The goal is to find, among 10 crystals of three elements, one with a maximum zone-centre phonon frequency without LO shift of 490.9 cm⁻¹ to within 20.0 cm⁻¹. We compute the maximum zone-centre phonon frequency without LO shift candidate by candidate, using PET-OMat-S in UPET 0.3.1. We can write down the mean nearest-neighbour distance for each candidate, since earlier calculations already give it:

| candidate | structure | mean nearest-neighbour distance (Å) |
|---|---|---|
| ZrNb3N4 | Pmm2 | 2.230 |
| In2TeC | R3m | 2.394 |
| SrYMg4 | P6_3mc | 3.243 |
| CuPtW6 | Pm-3 | 2.550 |
| MgCu3O4 | Amm2 | 1.936 |
| Ge3Te2Se | C2/m | 2.900 |
| Li2SiN2 | I4/mmm | 1.797 |
| TaTlPt | half-Heusler | 2.737 |
| TaGe2B | P3m1 | 2.286 |
| Nb3V3Ru2 | R3m | 2.661 |

Here is what guides the choice: among crystals of three elements, a larger mean nearest-neighbour distance mostly goes with a lower maximum zone-centre phonon frequency without LO shift, going by earlier results. Our first calculation is for CuPtW6, which comes to 245.9 cm⁻¹. This undershoots. The search turns to ZrNb3N4, whose mean nearest-neighbour distance is smaller at 2.230 Å. The result is 637.1 cm⁻¹. A straight line through the last two results puts the target at a mean nearest-neighbour distance of about 2.350 Å. Of the candidates left, In2TeC is nearest, at 2.394 Å, and gives 470.8 cm⁻¹. If the change between the last two results were linear, the target would sit at a mean nearest-neighbour distance of about 2.374 Å. Among those left, TaGe2B is closest at 2.286 Å. It gives 496.3 cm⁻¹. So the search is over, since this crystal is the one being looked for.